### Tuning the mean nearest-neighbour distance of BaTiTe2H2 (Pmm2) by varying the biaxial strain in the (100) plane

Search over biaxial strain in the (100) plane for BaTiTe2H2 (Pmm2), target mean nearest-neighbour distance 2.292 Å within 0.001 Å, using SevenNet-0 in SevenNet. Only 0, +0.75, +1.5 and +2.25 % are available as settings.

First run at 0 %: 2.286 Å. The value is too low. Since stretching a crystal usually moves its atoms apart, the next setting is +1.5 %, which gives 2.298 Å. The last two points, joined by a straight line, give about +0.75 %. Closest available is +0.75 %, giving 2.292 Å. This is within tolerance, and the search ends after three runs.